# Looking through crystals that contain indium for a suitable Young's modulus

There are 13 crystals that contain indium to choose from, and the one wanted has a Young's modulus of 65 GPa, to within 9 GPa. Its Young's modulus is found by calculations with PBE in the unnamed code, done for one candidate after another. The following table shows the formation energy of the candidates, which is known from earlier calculations.

| candidate | formation energy (eV/atom) |
|---|---|
| AlGa2In3As3P3 (P31m) | -0.2777 |
| Sc5InN6 (P2/m) | -1.5025 |
| AlGa3In4O12 (R3) | -1.7739 |
| YSc3InN5 (R3m) | -1.3667 |
| GaIn2P3 (Cm) | -0.2783 |
| ScInN2 (P4/mmm) | -0.7091 |
| YScInN3 (P3m1) | -1.0477 |
| In2SbP (R-3m) | 0.0112 |
| AlGa2In3As3P3 (P31c) | -0.2778 |
| YGaIn2O6 (P-6m2) | -1.9928 |
| AlIn2SbAs2 (Imm2) | -0.2245 |
| Y2Sc3InN6 (C2/m) | -1.4100 |
| Y2Sc2InN5 (C2/m) | -1.3269 |

Earlier results for crystals that contain indium show that those with a higher formation energy mostly have a lower value of the Young's modulus. This was used to guide the choice of candidates.

YGaIn2O6 is calculated first, with a result of 122 GPa.

Since the result is above the target, a crystal with a higher formation energy is chosen next. This is Sc5InN6, whose formation energy is -1.5025 eV/atom, and it gives 328 GPa.

The result for Sc5InN6 does not follow the rule of thumb and lies further from the target. This means that other things besides the formation energy play a part, and the search goes on. Since the result is above the target, a crystal with a higher formation energy is chosen next. This is In2SbP, whose formation energy is 0.0112 eV/atom, and it gives 55 GPa.

A straight line through the two latest results points to a formation energy near -0.0442 eV/atom. The remaining candidate closest to this is AlIn2SbAs2 (-0.2245 eV/atom). The calculation yields 67 GPa.

Since this lies within the tolerance, this crystal is the one being searched for.